Screening crystals that contain zinc for a crystal with a given formation energy

To find a crystal among 12 crystals that contain zinc whose formation energy is −0.92 eV/atom, within 0.06 eV/atom, we run PBEsol calculations in the unnamed code for one candidate at a time. For each candidate the volume per atom is already known from earlier calculations. These values are collected below.

| candidate | volume per atom (Å³) |
|---|---|
| Zn6Te3SeS2 (P31m) | 23.964 |
| Zn2BeSe2S (P3m1) | 19.577 |
| Zn4BeTe2Se3 (Imm2) | 23.328 |
| Zn2AlGa2InO8 (C2/m) | 10.707 |
| Zn3AlInO6 (R3m) | 11.441 |
| MgZnSe2 (P-4m2) | 24.187 |
| Zr2TiZn3N6 (P31m) | 11.563 |
| ZnGa2GeN4 (I-42m) | 11.331 |
| CaZnSi2O6 (C2/c) | 11.082 |
| Zn2PHO5 (P-1) | 10.777 |
| ZnHg3Te2Se2 (Cm) | 29.814 |
| ZnCd3Se4 (P-43m) | 26.561 |

For crystals that contain zinc, a larger volume per atom mostly goes with a higher formation energy, as earlier results show. We use this to choose among the candidates.

The first candidate is Zn6Te3SeS2, and its formation energy comes out as −0.53 eV/atom. Being above the target, this points to a smaller volume per atom, so we try Zn2BeSe2S at 19.577 Å³. It yields −0.71 eV/atom. The value lies above the target, so the next candidate should have a smaller volume per atom. We choose Zr2TiZn3N6 (11.563 Å³) and obtain −0.98 eV/atom. The result for Zr2TiZn3N6, −0.98 eV/atom, is within the tolerance, so the search ends here after three runs.